## AuSbAsCl (P3m1): the pressure required for a given mean nearest-neighbour distance

What pressure brings the mean nearest-neighbour distance of AuSbAsCl (P3m1) to 2.6964 Å, within 0.0030 Å? This was settled by calculations with PBE+D3(BJ), using GPAW. The settings at which runs are possible are limited to 0, 2, 4 and 6 GPa.

First, a run at 0 GPa was made, giving 2.7523 Å.
So far the value is too high. The next setting, 4 GPa, was picked on the side indicated by the fact that pressure usually brings the atoms closer together, and it gave 2.7107 Å.
The last two runs, joined by a straight line, reach the target at about 5.4 GPa. The run at 6 GPa, the nearest available setting, gave 2.6959 Å.
The search was finished after three runs: at 6 GPa, 2.6959 Å was obtained, which meets the target of 2.6964 Å.